The problem is to find the biaxial strain in its plane at which the minimum optical phonon frequency of FeSe (single layer) reaches 135.5 cm⁻¹, within 0.4 cm⁻¹. Calculations with PET-OMat-S in UPET 0.3.1 are used to answer it. Runs may be carried out at -1.6, -0.8, 0, +0.8 and +1.6 %, and at no other settings.

A first calculation at 0 % gives a value of 130.7 cm⁻¹. Because the value is too low and its dependence on the setting is not yet known, a second run follows at -1.6 %. It gives 136.4 cm⁻¹. The results at -1.6 % and 0 % lie on either side of the target, so we choose -0.8 %, which lies between them. This gives 135.3 cm⁻¹. This agrees with the target within the tolerance, and the search concludes. For reference, interpolation between the runs gives about -0.945 % as the setting for exactly 135.5 cm⁻¹.

All of the runs described so far are summarised below in the order of their execution.

| strain (%) | min. optical phonon at Γ (cm⁻¹) |
|---|---|
| 0 | 130.7 |
| -1.6 | 136.4 |
| -0.8 | 135.3 |